Here the question is which of 9 crystals that contain lithium reaches a mean nearest-neighbour distance of 1.9691 Å, within 0.0400 Å. The candidates are calculated with PBEsol in VASP 6.6.1, one at a time. We start from the mean atomic mass, which is known for all candidates. It is listed here:

| candidate | structure | mean atomic mass (u) |
|---|---|---|
| Li2HCl | R-3m | 13 |
| Li5GaTeN2 | P4/mmm | 29 |
| Li12MoTeN8 | P-4m2 | 19 |
| Li2CuP | Heusler | 27 |
| LiIn2Bi | Heusler | 111 |
| Li2CO3 | P2_1/m | 12 |
| LiBeBO3 | P-1 | 12 |
| LiC | Immm | 9 |
| RbLiMn3O6 | C2 | 32 |

In earlier results for crystals that contain lithium, the mean atomic mass and the mean nearest-neighbour distance have mostly risen together, so that a higher mean atomic mass usually means a larger mean nearest-neighbour distance. We follow this pattern when choosing the next candidate.

The search starts with LiIn2Bi, which gives 3.2378 Å. This is too high, so a crystal with a lower mean atomic mass comes next: RbLiMn3O6, with 32 u. It gives 1.9886 Å. This matches the target within the tolerance, so this crystal is the one we were looking for.